The question is what biaxial strain in the (100) plane brings the band gap of W2Mo2Se5S3 (Cm) to 0.97 eV, give or take 0.02 eV. It is settled by r2SCAN+D3(BJ) calculations in VASP. Calculations are limited to -1, 0, +1 and +2 %.

The first run, at -1 %, gives 1.02 eV.

+1 % comes next and gives 0.84 eV. The opening run, made at the end of the range, came out too high, which left only one direction to search.

A straight line through the two latest points meets the target at roughly -0.4 %. Next is 0 %, the nearest available, giving 0.96 eV.

The result is within the tolerance. The search is complete after three runs.